A search among crystals of space group Pmmm for a chosen maximum zone-centre phonon frequency without LO shift

This search looks among 15 crystals of space group Pmmm for a maximum zone-centre phonon frequency without LO shift of 355.10 cm⁻¹ within 10.00 cm⁻¹. Candidates are taken one by one, and each is calculated with PET-OMat-S in UPET 0.3.1.

The mean atomic mass of each candidate is already known and is listed below.

```
candidate    mean atomic mass (u)
MnFe3Ni2Pt2                 91.25
CoRuWMo                    109.95
TaCuBr2F                    84.66
Co3RuSi8                    41.88
TiTaAlRu                    89.22
Ti3NbSi4                    43.61
Hf2SiGeTe8                 123.21
NbAlCoNi                    59.38
Ti2ZnSi                     47.30
Fe3Pd4Pt                    98.54
FeCoPt2                    126.23
CoNiPdPt                   104.78
Ta2AlIr                    145.28
YSc2GaN4                    38.07
Mn2CoNi5                    57.78
```

The choice is guided by earlier results for crystals of space group Pmmm, in which a higher mean atomic mass mostly goes with a lower maximum zone-centre phonon frequency without LO shift.

We start with NbAlCoNi, which gives 293.74 cm⁻¹. The result lies below the target, so we pick YSc2GaN4, whose mean atomic mass of 38.07 u is lower. Its result is 596.90 cm⁻¹. From a straight line through the two most recent results, the target corresponds to a mean atomic mass of about 55.07 u. The closest remaining crystal is Mn2CoNi5 (57.78 u), with a result of 285.51 cm⁻¹. A linear estimate from the last two results places the target near a mean atomic mass of 53.38 u. The nearest remaining candidate is Ti2ZnSi (47.30 u), which yields 324.91 cm⁻¹. We next take Co3RuSi8, whose mean atomic mass of 41.88 u is closest to the linear estimate of 39.27 u from the last two results. It gives 360.40 cm⁻¹. With this result inside the tolerance, the search stops here, after five runs.